# Finding the biaxial strain in the (0001) plane that gives AlBiO3 (R3m) a wanted minimum direct gap

We want the minimum direct gap of AlBiO3 (R3m) to come to 3.528 eV, within 0.007 eV, by changing the biaxial strain in the (0001) plane. Calculations with r2SCAN in VASP show when it does. The choice is limited to -1.5, 0, +1.5 and +3 %, the only settings at which runs can be made.

We start at 0 % and get 3.480 eV. This is below the target, but one point does not give a direction. A second run at -1.5 % gives 3.423 eV. A linear estimate from the last two runs points to about +1.3 %, so we run at +1.5 %, the closest setting, and get 3.530 eV. The result is within the tolerance, so no more runs are needed. The search took three runs.